The question is which of 11 crystals of space group P3m1 has a bulk modulus of 107.39 GPa, within 3.00 GPa. I calculated the bulk modulus one candidate at a time with PBE in SIESTA.

I collected the mean nearest-neighbour distance of the candidates from earlier calculations in this table:

```
candidate  mean nearest-neighbour distance (Å)
YScN2                                    2.192
Al3AsP2                                  2.407
BaInAs                                   3.025
AlIn2AsP2                                2.533
Al3Sb2As                                 2.599
GaAlSb2                                  2.703
MgZn2CdO4                                2.019
Si3C                                     2.045
PdPtBiSb                                 2.802
ZnHgTeSe                                 2.637
AlGa2SbP2                                2.441
```

Among crystals of space group P3m1, a larger mean nearest-neighbour distance has mostly gone with a lower bulk modulus in earlier results. I relied on that when picking candidates.

For BaInAs, my first candidate, the bulk modulus is 33.97 GPa.

That is too low. The next candidate has a smaller mean nearest-neighbour distance. It is Al3AsP2, at 2.407 Å, and it gives 76.63 GPa.

To bring the value up, Si3C is chosen for its smaller mean nearest-neighbour distance (2.045 Å). Result: 106.81 GPa.

This is the one, and the search ends here.